## Searching films with (11-20) faces for a wanted surface energy

Here we search 12 films with (11-20) faces for one whose surface energy comes to 0.75 J/m² within 0.09 J/m². Calculations with SevenNet-l3i5 in SevenNet 0.13.0 are run for one candidate at a time.

Earlier calculations already give the mean nearest-neighbour distance of each candidate, as listed in the following table.

| candidate | crystal structure | film | mean nearest-neighbour distance (Å) |
|---|---|---|---|
| LiGaTe2(11-20) | R3m | 6.6 Å | 2.6047 |
| TiTaCN(11-20) | R3m | 9.2 Å | 2.0872 |
| Ti2O(11-20) | CdI2 type | 8.9 Å | 2.0556 |
| ZrB2(11-20) | P6/mmm | 4.7 Å | 2.0027 |
| Pb4SeS3(11-20) | R-3m | 8.6 Å | 2.7709 |
| Al3As2P(11-20) | P3m1 | 8.0 Å | 2.4021 |
| Ni2Pd(11-20) | CdI2 type | 5.2 Å | 2.4101 |
| InSb(11-20) | wurtzite | 4.7 Å | 2.8446 |
| CrSb(11-20) | NiAs type | 8.0 Å | 2.6848 |
| Zr2Co2SbP(11-20) | R3m | 6.3 Å | 2.4648 |
| MgZn3O4(11-20) | P3m1 | 8.2 Å | 1.9472 |
| TaNbCN(11-20) | R3m | 9.4 Å | 2.1279 |

A useful guide here comes from earlier results for films with (11-20) faces. In these, a larger mean nearest-neighbour distance is mostly found together with a lower surface energy, and we chose candidates accordingly.

First we calculate TiTaCN(11-20), which gives 2.51 J/m².

The result is above the target. Following the rule of thumb, we turn to a larger mean nearest-neighbour distance and try Pb4SeS3(11-20) (2.7709 Å), which gives 0.22 J/m².

A linear estimate from the last two results points to a mean nearest-neighbour distance of roughly 2.6127 Å. Among the crystals not yet calculated, LiGaTe2(11-20) is nearest at 2.6047 Å, and we obtain 0.16 J/m².

Against the rule of thumb, LiGaTe2(11-20) takes us further from the target. The mean nearest-neighbour distance is clearly not the whole story, but the search goes on. Since we are below the target, we look for a smaller mean nearest-neighbour distance. For Al3As2P(11-20) it is 2.4021 Å, and the result is 0.73 J/m².

The crystal Al3As2P(11-20) meets the target with 0.73 J/m², after four runs.